Which of 10 crystals that contain selenium had an elastic constant C44 of 12.25 GPa, within 3.00 GPa? We calculated one candidate after another with PBEsol in Quantum ESPRESSO 7.5. Values of volume per atom for all candidates were already available from earlier calculations:

| candidate | structure | volume per atom (Å³) |
|---|---|---|
| NbCu3Se4 | P-43m | 21.58 |
| MgAl2Se4 | spinel | 22.07 |
| Pb6SeS5 | P-3m1 | 26.14 |
| ZrSiSe | P4/nmm | 17.94 |
| HfSiSe | P4/nmm | 17.74 |
| ZnSe | wurtzite | 22.32 |
| Na2Se | antifluorite | 25.98 |
| Al3CuP2Se2 | P-4m2 | 20.83 |
| Cs2HgSe | Heusler | 37.49 |
| CdSe | rock salt | 22.37 |

We relied on a trend seen earlier for crystals that contain selenium, where those with a larger volume per atom mostly had a lower elastic constant C44.

We started with HfSiSe, which gave 97.67 GPa.

This was too high, so the next candidate had a larger volume per atom: Cs2HgSe, at 37.49 Å³. It gave 12.86 GPa.

This was the crystal being looked for, and the search ended there.